**Search over biaxial strain in the (0001) plane for a set band gap of W2TeSe3 (P3m1)**

The question is which biaxial strain in the (0001) plane brings the band gap of W2TeSe3 (P3m1) to 0.56 eV, within 0.02 eV. Calculations with LDA in Quantum ESPRESSO answer it. Before these calculations, each structure was relaxed with rev-vdW-DF2. Runs are possible only at 0, +1, +2 and +3 %.

The search starts at 0 %. The result is 0.79 eV. The first setting lay at the edge of the range. The resulting value was too high. The search could only continue in one direction. It continued with +2 %. The value there is 0.56 eV. This matches the target within the tolerance. The search ends here.